At what biaxial strain in the (10-10) plane does SiPbC2 (P3m1) reach a volume per atom of 14.058 Å³, within 0.020 Å³? I worked it out with PET-OMat-S calculations in UPET 0.3.1. My runs are limited to -1.5, -1, -0.5 and 0 %, with nothing in between.

I started at 0 % and got 14.383 Å³. So far the value is too high. We know that stretching a crystal usually gives it more volume, so the next setting I tried was -0.5 %. It gave 14.274 Å³.

From a linear estimate on the last two runs, the target should be at about -1.49 %. I went with -1.5 %, the nearest option, and it gives 14.059 Å³. That falls inside the tolerance, and the search took three runs in total.